The task: find the shear strain between [11-20] and [1-100] at which Li2TaNbO6 (R-3) has a minimum direct gap of 2.925 eV, to within 0.005 eV. We compute with PBE in Quantum ESPRESSO 7.5. The set of possible settings consists of 0, +1.5, +3 and +4.5 % and nothing in between.

We begin with 0 %. The result is 2.978 eV. We start at the end of the available settings, and the value comes out too high. The remaining settings all lie on one side, so we take +1.5 % next and find 2.960 eV.

A straight line through the last two runs reaches the target at about +4.4 %. The nearest available setting, +4.5 %, gives 2.887 eV. Through the last two results, a straight line hits the target near +2.9 %. At +3 %, the nearest setting we can use, we get 2.928 eV. We accept this result, since it falls within the tolerance around the target 2.925 eV. The search ends after four runs.